Among 9 crystals of space group P6/mmm that contain carbon, which one has a density equal to 6.802 g/cm³, to within 0.300 g/cm³? We answer this by calculating the density of candidates in turn, using PBE in VASP. Each candidate's mean atomic mass is available in advance, and the values are set out below.

| candidate | mean atomic mass (u) |
|---|---|
| B3C | 11.1 |
| CaCu3C2 | 42.5 |
| TiC | 29.9 |
| TaC3 | 54.2 |
| SnSb2C3 | 66.4 |
| Si6C | 25.8 |
| HfC | 95.3 |
| OsC3 | 56.6 |
| ZrC | 51.6 |

For crystals of space group P6/mmm that contain carbon, earlier results indicate that the density is mostly higher where the mean atomic mass is higher. We let this steer the search. For the first candidate, ZrC, we obtain a density of 4.712 g/cm³. The result is below the target. The next candidate should have a higher mean atomic mass, and SnSb2C3, at 66.4 u, gives 6.709 g/cm³. This is the crystal that meets the target of 6.802 g/cm³, and we stop after two runs.